This exercise finds the biaxial strain in the (001) plane giving CaMoO4 (I4_1/a) a mean nearest-neighbour distance of 1.8858 Å, within 0.0004 Å. All runs are PBEsol calculations in VASP. The calculations can be set up for the following settings and no others: -2, -1, 0, +1 and +2 %.

The first run, at 0 %, gives 1.8874 Å. So far the result is too high. We know that stretching a crystal usually moves its atoms apart. This points to -2 % as the next setting, which gives 1.8794 Å. Since the runs at -2 % and 0 % bracket the target, we try -1 % in between and get 1.8858 Å. This meets the target of 1.8858 Å within the tolerance, and the search stops.